Here we look for a share of Fe replaced by Ru that brings the density of NbFeSb (half-Heusler) to 9.06 g/cm³. The tolerance is 0.02 g/cm³. The runs use PBEsol in VASP 6.6.1. The calculations can be done at 0, 25, 50, 75 and 100 %. No other settings are available.

We start at 100 %. The result is 9.14 g/cm³.
Since the first setting was at the end of the list and gave a value that is too high, the remaining settings all lie on one side. We take 75 %. The result is 9.05 g/cm³.
Good, that is within the tolerance. No more runs are needed.
Between the runs, interpolation gives about 77.8 % for exactly 9.06 g/cm³.